# Finding the thickness of a film with (010) faces at which Zn4TeSeS2 (Cm) reaches a target ionisation energy

Using LDA in CP2K 2026.2, we search for the thickness of a film with (010) faces at which the ionisation energy of Zn4TeSeS2 (Cm) equals 5.952 eV to within 0.010 eV. The geometries entering these calculations come from a prior relaxation with PBE. We should keep in mind that runs are possible only at 4, 6.1, 8.1 and 10.1 Å.

The search opens with a run at 6.1 Å, which gives 5.800 eV.

That lies below the target. With only one run we do not yet know which way to move, so we add a run at 8.1 Å, which yields 5.797 eV.

That step moved away from the target, so the next run is at 4 Å, on the other side, and it yields 5.948 eV.

That falls within the tolerance, so no further runs are needed, and the search is complete after three runs.